A crystal with a formation energy of -0.623 eV/atom, to within 0.100 eV/atom, is to be found among 10 crystals of space group C2/m. Each candidate is calculated in turn with r2SCAN in the unnamed code.

The following table gives the known mean atomic mass of each candidate.

| candidate | mean atomic mass (u) |
|---|---|
| Co2NiCuSn4 | 89.4 |
| Mg5Zn2O7 | 26.0 |
| LuScGa6N8 | 46.9 |
| Zn6Te5Se | 92.4 |
| NbMo3N4 | 54.6 |
| W7Mo | 172.9 |
| Co3Pt2Si10 | 56.5 |
| TaCo5 | 79.3 |
| Mg4HfTiO8 | 32.3 |
| In3Cu5O4 | 60.5 |

A trend known from earlier results for crystals of space group C2/m was used: a higher mean atomic mass mostly goes with a higher formation energy.

The search begins with Zn6Te5Se, which gives -0.268 eV/atom.

A crystal with a lower mean atomic mass is required, as the last value is too high. TaCo5, whose mean atomic mass is 79.3 u, yields -0.001 eV/atom.

For TaCo5, the value moves away from the target, which shows that the mean atomic mass is not the only factor. The search is continued nonetheless. Since the value is too high, a candidate with a lower mean atomic mass is chosen. Co3Pt2Si10 (56.5 u) gives -0.432 eV/atom.

A straight line through the last two results puts the target at a mean atomic mass of about 46.4 u. Of the remaining candidates, LuScGa6N8 comes closest with 46.9 u, and it gives -0.587 eV/atom.

The target of -0.623 eV/atom is matched within the tolerance by this crystal, and the search was closed after four runs.